The question here is at which biaxial strain in the (0001) plane the density of MoSeS (P-6m2) reaches 6.452 g/cm³, within 0.010 g/cm³. Calculations with PBE+D3(BJ) in VASP 6.6.1 are used to answer it. Calculations are available only at the following settings: -2.25, -1.5, -0.75 and 0 %.

A first calculation at 0 % yields 6.211 g/cm³. The value so far is too low. Since stretching a crystal usually lowers its density, the next setting to try is -0.75 %, which gives 6.288 g/cm³. A straight line through the last two runs reaches the target at about -2.35 %. The nearest available setting is -2.25 %, which gives 6.445 g/cm³. With that, the target is met within the tolerance, and the search ends.